Finding the shear strain between [110] and [001] that gives BP (zinc blende) the wanted mean nearest-neighbour distance

Using GFN1-xTB in tblite 0.8.0, we look for the shear strain between [110] and [001] at which BP (zinc blende) has a mean nearest-neighbour distance of 1.9771 Å, give or take 0.0020 Å. The settings we can compute are limited to 0, +1.5, +3 and +4.5 %.

We start at +1.5 %, which gives 1.9734 Å.

The value is too low. With a single run we cannot yet tell the direction, so the next run is at +4.5 %, which gives 1.9589 Å.

The direction was wrong. A run on the other side at 0 % gives 1.9810 Å.

Neither 0 % nor +1.5 % gets within the tolerance of the target, although 1.9771 Å sits between their results and the two settings are neighbours. The closer result belongs to +1.5 %, at 1.9734 Å. Drawing a straight line between the two results, the target would be reached at about +0.8 %.